## Target density among crystals of space group C2

It is to be determined which of 12 crystals of space group C2 reaches a density of 3.77 g/cm³, with a tolerance of 0.20 g/cm³. The calculations are run one candidate at a time in CP2K, with PBEsol. The table below gives the known mean atomic mass of every candidate.

| candidate | mean atomic mass (u) |
|---|---|
| Al2In4B2Sb3As5 | 79.7 |
| LaYNb2O8 | 45.1 |
| Si3Ge5Pb2 | 86.2 |
| AgAu2Pt3 | 181.2 |
| Cu4AgSn | 80.1 |
| La2TaNbO8 | 56.6 |
| LuScTi2O7 | 38.9 |
| ScB3O6 | 17.3 |
| SiGe3Sn2N8 | 42.5 |
| K2TaNbO6 | 44.8 |
| Hf2Si3Ge | 85.6 |
| Si2Ge3SnN8 | 36.1 |

Previous calculations on crystals of space group C2 mostly show a higher density for those with a higher mean atomic mass. The search was guided accordingly.

SiGe3Sn2N8 is calculated first, and its density comes out as 5.71 g/cm³. The result is above the target. ScB3O6, whose mean atomic mass is lower (17.3 u), is calculated next, and 2.47 g/cm³ is obtained. Following a straight line through the last two results, a mean atomic mass of about 27.4 u should fit. Si2Ge3SnN8, with 36.1 u, is the nearest remaining and gives 5.19 g/cm³. Search outcome: no match. According to the guiding rule and the values computed so far, the wanted crystal should have a mean atomic mass in the range 17.3 u to 36.1 u. No candidate left untested falls within this range. The closest value, 2.47 g/cm³, was given by ScB3O6.